The aim is a maximum zone-centre phonon frequency without LO shift of 182 cm⁻¹, within 20 cm⁻¹, among 14 crystals that contain strontium. Each candidate gets its own SevenNet-l3i5 calculation in SevenNet 0.13.0.

From earlier runs, the bulk modulus of each candidate is as follows.

```
candidate	structure	bulk modulus (GPa)
SrAl2PbO6	P4/mmm	161
Ba2SrZr3O9	Pmm2	143
SrFeCO2	P4/mmm	151
Sr2LaTaO6	R-3	116
Sr2NbPO6	P4/mmm	151
Sr2Sc2As2C	P-6m2	62
Sr2NbAsO6	P4/mmm	124
Sr2CaF6	Immm	74
Sr2ScTaO6	Amm2	131
Sr2TaRuO6	C2/m	171
SrCaMg4Bi4	P2/m	34
Ba2SrSn3O9	P-3m1	140
Sr3MgO	Pm-3m	31
Sr2SnPbO6	P4/mmm	119
```

Within crystals that contain strontium, earlier results mostly pair a higher bulk modulus with a higher maximum zone-centre phonon frequency without LO shift. The selection follows this.

For Sr2NbAsO6, the first candidate, the calculated maximum zone-centre phonon frequency without LO shift is 601 cm⁻¹.

The result lies above the target, so the search moves to a lower bulk modulus. Sr3MgO, at 31 GPa, gives 168 cm⁻¹.

That matches the target within tolerance, and the search ends with this crystal.